We want the share of As replaced by P at which Ga3SbAs2 (Imm2) has a mean nearest-neighbour distance of 2.4441 Å, to within 0.0050 Å. The runs below use PET-OMat-S in UPET. For this question, the choice is limited to 0, 25, 50, 75 and 100 %, since those are the only settings at which runs are possible.

At 50 %, the result is 2.4582 Å. Too high. One run is not enough to know which way to go, so the next run is at 100 %. It gives 2.4300 Å. Drawing a straight line through the last two results, the target falls at about 75 %. The nearest setting we can use is 75 %. It gives 2.4424 Å. That result is close enough to the target, and the search ends.